The question addressed here is which of 16 crystals that contain aluminium has a density of 10.13 g/cm³, within 0.30 g/cm³. The density is calculated with SevenNet-0 in SevenNet for one candidate at a time.

The mean atomic mass of each candidate is already known and is listed in the table below.

```
candidate       structure  mean atomic mass (u)
GaAl3N4                Pm                 25.84
Sc2Al3InCd3O12         Cm                 38.80
Al8Co3Ni2Cu3         Pmm2                 43.79
LaTiAlSnO6          F-43m                 42.85
AlCoRu               Cmcm                 62.33
Zr3AlIn2           P4/mmm                 88.38
Sc2AlGaInN5            Cm                 37.15
YAlO3                 R3m                 32.78
Al4NiAgIr2           Cmmm                 82.37
Al5Ga                C2/m                 34.11
Al2CuIrRu2         P4/mmm                 85.31
TiAlCoIr             P4mm                 81.50
Sr2TaAlO6          P4/mmm                 47.92
LaLu2AlO6              R3                 61.18
Al4CoNiPt2             Pm                 76.96
AlInP2              P-4m2                 50.94
```

The choice of candidates is guided by earlier results for crystals that contain aluminium, in which the density is mostly higher where the mean atomic mass is higher.

The search opens with Sc2Al3InCd3O12, for which the density comes to 5.20 g/cm³. With the value too low, the next choice is Al2CuIrRu2, which has a higher mean atomic mass of 85.31 u and gives 10.37 g/cm³. The search therefore ends with this crystal, which matches the target of 10.13 g/cm³ after two runs.